Using PBE in CP2K, we search for the biaxial strain in the (001) plane at which the density of Pt2Si (I4/mmm) equals 14.489 g/cm³ to within 0.010 g/cm³. The calculations, however, can be carried out only at -1, -0.5, 0, +0.5 and +1 %, so any answer has to come from among these settings.

The search opens with a run at 0 %, which gives 14.590 g/cm³.

We know that stretching a crystal usually lowers its density. With the current value too high, this points us toward +1 %, and the run there gives 14.493 g/cm³.

The result therefore lies close enough to the target of 14.489 g/cm³, and we stop after two runs.